For Sn (diamond), the biaxial strain in the (111) plane is sought at which the volume per atom comes to 37.76 Å³ (within 0.09 Å³). The runs use PBE in GPAW. Only the settings -1.2, 0, +1.2 and +2.4 % are available for runs.

The first run, at −1.2 %, gives 35.94 Å³.
The result so far is too low. As stretching a crystal usually gives it more volume, the search moves to +1.2 %, which yields 37.10 Å³.
By a straight line through the last two points, the target lies at about +2.6 %. +2.4 % is nearest and gives 37.76 Å³.
The target 37.76 Å³ is met within the tolerance, and the search ends.